Which of 12 crystals that contain gallium reaches a Debye temperature of 336.1 K, within 7.0 K? To answer this, the Debye temperature is computed with PET-OMat-S in UPET for one candidate at a time.

Earlier calculations already provide the mean nearest-neighbour distance for every candidate, and these values are collected in the following table.

```
candidate	mean nearest-neighbour distance (Å)
TaAlGa2 (I-4m2)	2.707
AlGa3BiAs3 (Pm)	2.525
Al3Ga3AsP5 (P1)	2.389
Cr4GaInC2 (P-6m2)	2.174
Al4Ga2Sb3P3 (Pm)	2.481
YGa2 (P6/mmm)	2.685
HfZnGa2N4 (I-42m)	2.005
Ga4In2As3P3 (P1)	2.448
AlGa2Co2 (P-3m1)	2.430
GaIn5As3P3 (P31m)	2.546
AlGa2Sb2P (P3m1)	2.536
Al2Ga3SbAs4 (R3m)	2.503
```

Since, among crystals that contain gallium, the Debye temperature has mostly been lower where the mean nearest-neighbour distance is larger, the workflow takes this into account when choosing the next candidate.

The first calculation, for AlGa3BiAs3, yields 271.6 K. With the last result too low, Al3Ga3AsP5 is chosen next for its smaller mean nearest-neighbour distance of 2.389 Å. Its calculation gives 443.9 K. Drawing a straight line through the two most recent results places the target near a mean nearest-neighbour distance of 2.474 Å. The nearest remaining crystal is Al4Ga2Sb3P3, at 2.481 Å, which yields 331.6 K. This crystal is therefore the one the search was looking for, and the search ends after three runs.